Finding the biaxial strain in the (0001) plane that gives Zn2SeS (P3m1) a chosen mean nearest-neighbour distance

For Zn2SeS (P3m1), I searched for the biaxial strain in the (0001) plane that gives a mean nearest-neighbour distance of 2.385 Å within 0.001 Å, using calculations with PBE in the unnamed plane-wave code. Runs were possible only at -0.5, 0, +0.5 and +1 %, so I had to choose from these values.

For a starting point I chose 0 %. This gave 2.390 Å.

Because stretching a crystal usually moves its atoms apart, and my value was too high, I tried -0.5 % next and obtained 2.386 Å.

That is close enough to the target of 2.385 Å, and the search ended after two runs.